This entry tracks a search over thickness of a film with (111) faces for Mg3P2 (Pn-3m). The target is a mean nearest-neighbour distance of 2.5234 Å within 0.0030 Å, and each run uses PET-OMAD-S+D3(BJ) in UPET 0.3.1. Only 3.5, 6.9, 10.4 and 13.8 Å are available as settings for the runs.

First run at 3.5 Å: 2.4174 Å. Undershoot on run one, taken at the limit of the settings. Moving inward to 6.9 Å, the value is 2.4983 Å. Not far enough yet. Continuing to 10.4 Å yields 2.5155 Å. That step went the right way but not far enough, so the next run goes further, to 13.8 Å. It gives 2.5236 Å. Close enough to 2.5234 Å. Done after four runs.

Runs so far, in chronological order:

<table>
<tr><th>thickness (Å)</th><th>mean nearest-neighbour distance (Å)</th></tr>
<tr><td>3.5</td><td>2.4174</td></tr>
<tr><td>6.9</td><td>2.4983</td></tr>
<tr><td>10.4</td><td>2.5155</td></tr>
<tr><td>13.8</td><td>2.5236</td></tr>
</table>